Selecting a crystal with a target formation energy from crystals that contain titanium

Among 11 crystals that contain titanium, the aim was to find one with a formation energy of -3.272 eV/atom within 0.100 eV/atom. The formation energy was calculated for one candidate at a time with MACE-MPA-0 in MACE.

For each candidate, the mean nearest-neighbour distance was already available from earlier calculations and is listed here.

| candidate | structure | mean nearest-neighbour distance (Å) |
|---|---|---|
| TiTaWN3 | Pm | 2.1516 |
| TiSiO4 | P2_1 | 1.6575 |
| ZrTiPb2O6 | Pmm2 | 2.0457 |
| HfTiGeO6 | Imm2 | 2.0483 |
| Ti3NbO8 | Pmm2 | 1.8914 |
| CaHfTiPbO6 | P-42c | 2.1168 |
| ZrTi2VC2N2 | P2/m | 2.1364 |
| TiCrCuS4 | Ima2 | 2.3114 |
| Sr2HfTiO6 | P4/mcc | 2.1296 |
| Ti2Ta | Cmcm | 2.7776 |
| TiTaCo6 | P4/mmm | 2.5503 |

Candidates were selected using the trend found earlier for crystals that contain titanium: a larger mean nearest-neighbour distance mostly came with a higher formation energy.

The initial candidate, Sr2HfTiO6, gave a formation energy of -3.408 eV/atom. As the last result was too low, the search moved to a larger mean nearest-neighbour distance and took TiTaWN3 (2.1516 Å), giving -0.969 eV/atom. The next candidate, ZrTi2VC2N2, was chosen for its smaller mean nearest-neighbour distance of 2.1364 Å, because the previous value was too high. It gave -1.192 eV/atom. No further candidate was calculated. Taken together, the results and the search rule indicated mean nearest-neighbour distance between 2.1296 Å and 2.1364 Å for the wanted crystal, yet no untried candidate had a value there. Of all the results, that of Sr2HfTiO6 came closest, with -3.408 eV/atom.